The question for Cs4HfTiCl12 (R-3m) is at which pressure its volume per atom reaches 25.0 Å³, within 0.4 Å³. We answer it with PBEsol calculations in VASP. Keep in mind that the calculations can only be done at 0, 2, 4 and 8 GPa.

We start at 0 GPa and get 30.0 Å³. So far the result is too high. We know that pressure lowers the volume per atom, so that points to 2 GPa as the next setting. It gives 26.7 Å³. We are heading the right way, just not far enough yet. At 4 GPa the result is 25.0 Å³. Good enough: it is inside the tolerance band around 25.0 Å³, so no further runs are needed.